At which shear strain between [11-20] and [0001] does the mean nearest-neighbour distance of ZrMoN2 (R-3m) reach 2.1782 Å, within 0.0030 Å? You answer this with PBE calculations in VASP 6.6.1. Only the settings 0, +1.8, +3.6 and +5.4 % are available for runs.

At +1.8 %, the first calculation yields 2.2111 Å. The value is above the target. A single run gives no direction, so you try +5.4 % next and get 2.1769 Å.

The run at +5.4 % gives 2.1769 Å, close enough to 2.1782 Å. You stop here after two runs. Between the runs, the value would hit exactly 2.1782 Å near +5.26 %.